At which biaxial strain in the (010) plane does HfTiSi4 (Amm2) have a volume per atom of 14.648 Å³, within 0.010 Å³? The calculations below, done with PET-OMAD-S in UPET, answer this. Settings other than -1.5, -1, -0.5 and 0 % cannot be run.

I started at 0 %, which gives 14.910 Å³.

The value so far is too high. Since stretching a crystal usually gives it more volume, the next run was -0.5 %, which gave 14.826 Å³.

A straight line through the last two runs reaches the target at about -1.56 %. The nearest available setting is -1.5 %, which gives 14.654 Å³.

That is close enough to 14.648 Å³, so no further runs are needed.